Looking among crystals of three elements for one with a given band gap

The question is which of 9 crystals of three elements has a band gap of 4.6 eV, within 0.2 eV. The band gap is calculated with r2SCAN+rVV10 in the unnamed code, one candidate at a time.

Here is the formation energy for each candidate, taken from earlier calculations:

| candidate | structure | formation energy (eV/atom) |
|---|---|---|
| Sn2CS2 | I4/mmm | 0.46 |
| Y2Cl3F3 | P-6m2 | -3.19 |
| ZrWGe2 | P-6m2 | 0.01 |
| NiPd5C2 | C2 | 0.16 |
| Rb3Mo2Cl9 | P6_3/mmc | -1.77 |
| Sn4SeS7 | P3m1 | -0.58 |
| K5AgTe3 | P-62m | -0.92 |
| PbZrO3 | cubic perovskite | -2.71 |
| CdSO4 | Pmn2_1 | -1.60 |

Earlier results for crystals of three elements show that those with a higher formation energy mostly have a smaller band gap, which helps guide the choice. First up is NiPd5C2, which gives 0.0 eV. With the last result too low, Y2Cl3F3 follows (formation energy -3.19 eV/atom, which is lower), and it gives 4.7 eV. This crystal matches 4.6 eV within tolerance, which ends the search.